Which of 11 crystals of three elements has a phonon-limited resistivity at 300 K of 10.5 μΩ cm, within 0.8 μΩ cm? The phonon-limited resistivity at 300 K is calculated with PBEsol in the unnamed code, one candidate at a time. For each candidate, the Drude plasma energy is already known from previous calculations:

```
candidate          Drude plasma energy (eV)
TaNbC (P3m1)                            3.0
TaNbMo2 (Heusler)                       8.2
TaSiC2 (R-3m)                           5.8
Cu2AgIr (I-4m2)                         3.0
In4NiAu (P4/mmm)                        7.1
AlCuPt2 (P4/mmm)                        4.1
TaNbSi4 (P4/mmm)                        5.4
VMoSi4 (C2/m)                           3.6
TaWGe4 (P4/mmm)                         4.1
BaCuGe3 (I4mm)                          4.9
Nb2PtSi2 (Immm)                         3.5
```

To choose among the candidates, we use what earlier results for crystals of three elements show: a higher Drude plasma energy mostly comes with a lower phonon-limited resistivity at 300 K.

1. The first candidate is TaNbC, with a phonon-limited resistivity at 300 K of 21.1 μΩ cm.
2. Since the result lies above the target, we turn to a crystal with a higher Drude plasma energy. This is TaNbSi4, at 5.4 eV, and it gives 10.7 μΩ cm.

This is close enough to 10.5 μΩ cm, so this crystal is the answer to the search.